Target: a lattice parameter c of 13.07 Å, within 0.05 Å, among 12 crystals of space group R3c. Each candidate is calculated in turn with HSE06 in the unnamed plane-wave code. Each candidate's mean atomic mass is known from the start. The values are as follows.

| candidate | mean atomic mass (u) |
|---|---|
| InBiO3 | 74 |
| BiFeO3 | 63 |
| CrBiO3 | 62 |
| ScCrO3 | 29 |
| MgTiO3 | 24 |
| TiZnO3 | 32 |
| ZnSnO3 | 46 |
| LiTaSe3 | 85 |
| YInO3 | 50 |
| ZnGeO3 | 37 |
| CdSnO3 | 56 |
| LiNbO3 | 30 |

Earlier results for crystals of space group R3c show that those with a higher mean atomic mass mostly have a larger lattice parameter c. This was used to guide the choice.

CdSnO3 is calculated first. Its lattice parameter c comes out as 14.06 Å. Since the last value exceeds the target, a candidate with a lower mean atomic mass is chosen. ZnGeO3 (37 u) gives 13.05 Å. The target of 13.07 Å is met by this crystal. The search is complete after two runs.